The aim here is to find the biaxial strain in the (100) plane at which Ge2SiN4 (Cc) attains a band gap of 3.980 eV, to within 0.040 eV. The band gap is computed with HSE06@PBE in GPAW 26.7.0. The crystal structures entering these calculations had been relaxed with PBEsol in a prior step. No settings other than -1.5, 0, +1.5 and +3 % were considered in the runs.

We begin at 0 %, where the calculation yields 4.123 eV.

Being above the target, this result calls for a second run to fix the direction. At +1.5 %, the value is 3.900 eV. No available setting meets the target of 3.980 eV within the tolerance. The results for the neighbouring settings 0 % and +1.5 % bracket it, but both miss. Of the two, +1.5 % comes closest, giving 3.900 eV, and linear interpolation places the target at roughly +1.0 %.